We search among 9 crystals that contain oxygen for a crystal with a minimum direct gap of 1.1 eV, within 0.1 eV. We calculate the minimum direct gap for one candidate at a time with LDA+U in SIESTA 5.4.2. All calculations use structures that we first relax with PBEsol.

The following table gives the known mean atomic mass of each candidate.

```json
[
  {"candidate": "Al2AsPO8", "structure": "I-4", "mean atomic mass (u)": 24},
  {"candidate": "TiO2", "structure": "Pbcn", "mean atomic mass (u)": 27},
  {"candidate": "Si2GeO6", "structure": "C222", "mean atomic mass (u)": 25},
  {"candidate": "Ti2SiO6", "structure": "C222", "mean atomic mass (u)": 24},
  {"candidate": "CdSO4", "structure": "Cmcm", "mean atomic mass (u)": 35},
  {"candidate": "CoCO3", "structure": "R-3c", "mean atomic mass (u)": 24},
  {"candidate": "NaCuRe2O8", "structure": "I-4", "mean atomic mass (u)": 49},
  {"candidate": "B2AsPO8", "structure": "I-4", "mean atomic mass (u)": 21},
  {"candidate": "TaNbO5", "structure": "I4mm", "mean atomic mass (u)": 51}
]
```

The choice of candidates follows a trend seen in earlier results for crystals that contain oxygen. In these, a higher mean atomic mass usually comes with a smaller minimum direct gap.

Our first calculation, for TiO2, gives 3.1 eV. A higher mean atomic mass should lower the result, so we calculate TaNbO5, with 51 u, and find 1.1 eV. This crystal fulfils the criterion, which concludes the search.